Using PBE in Quantum ESPRESSO, I look for the share of Zr replaced by Hf at which the band gap of ZrZnO3 (R3c) equals 3.680 eV, within 0.006 eV. I took crystal structures that had already been relaxed with PBEsol. Runs are available at 0, 25, 50, 75 and 100 % and at no other setting.

My first run, at 50 %, gives 3.743 eV. Too high, but from one point I do not know which way to move. A second run at 0 % gives 3.809 eV. A straight line through the last two runs reaches the target at about 98 %. The nearest setting available is 100 %, and it gives 3.680 eV. That is close enough to 3.680 eV, and the search ends.

The table below lists all the runs I have just described, in the order in which I made them.

```
share replaced (%)  band gap (eV)
50                          3.743
0                           3.809
100                         3.680
```